### Matching a target formation energy within a set of crystals that contain zirconium

Which of 11 crystals that contain zirconium has a formation energy of -2.9579 eV/atom, within 0.1000 eV/atom? Candidates were calculated one after another with PBE in GPAW. The table below lists the known mean atomic mass of each candidate.

| candidate | mean atomic mass (u) |
|---|---|
| ZrTiW2Si4 (Pmm2) | 77.39 |
| ZrSiO4 (Fmmm) | 30.55 |
| PbZrO3 (R3m) | 69.28 |
| Zr2AlAsTe2 (P-4m2) | 89.93 |
| Zr2Ti3N5 (C2/m) | 39.61 |
| Zr3HfC4 (P-43m) | 62.53 |
| ZrMoSe8 (P422) | 81.89 |
| ZrTiZn2O6 (C2/m) | 36.58 |
| ZrHfTaNbO8 (Cmm2) | 55.96 |
| BaZrAl2O6 (P4/mmm) | 37.85 |
| Zr4Hf3Si (Pmm2) | 116.06 |

In earlier results for crystals that contain zirconium, those with a higher mean atomic mass were mostly found to have a higher formation energy, and the candidates were selected accordingly.

We began with BaZrAl2O6, whose formation energy comes out as -2.8029 eV/atom.

Being too high, the value calls for a lower mean atomic mass. For ZrTiZn2O6, with 36.58 u, the result is -2.4314 eV/atom.

The result for ZrTiZn2O6 moved away from the target, contrary to the rule of thumb, so the mean atomic mass is evidently not the only factor. The search continues. Next, ZrSiO4 was chosen for its lower mean atomic mass of 30.55 u, since the previous value was too high. It yields -2.9240 eV/atom.

This crystal is therefore the one sought, and the search ended after three runs.